Among 11 crystals of space group I4/mmm, which one has an effective hole mass of 1.62 mₑ to within 0.05 mₑ? We calculate the effective hole mass with PBEsol in GPAW, taking one candidate at a time. We begin from the minimum direct gap of the candidates, taken from earlier calculations and given in the table that follows.

| candidate | minimum direct gap (eV) |
|---|---|
| K2MgCl2F2 | 5.277 |
| Ca2ZnN2 | 1.028 |
| Cs2BaSnBr2Cl4 | 3.060 |
| Sr2ZrO4 | 3.268 |
| Li6SeS2 | 3.291 |
| Mg3H2Cl4 | 3.747 |
| Ag3IBr2 | 2.413 |
| Li2P2C | 0.943 |
| Cs2CdSnBr2Cl4 | 2.237 |
| K2CdCl2F2 | 4.483 |
| CsAuI3 | 0.410 |

For crystals of space group I4/mmm, earlier results indicate that the effective hole mass is mostly larger where the minimum direct gap is larger. The choice of candidates follows this trend.

For Ca2ZnN2, the first candidate, the calculation yields 0.77 mₑ. This is too low, so the next candidate should have a larger minimum direct gap. We take Mg3H2Cl4, with a minimum direct gap of 3.747 eV, and obtain 0.87 mₑ. We are below the target, so a crystal with a larger minimum direct gap comes next. For K2MgCl2F2, with 5.277 eV, the value is 1.64 mₑ. This value lies within the tolerance of the target, so this crystal is the one we were looking for.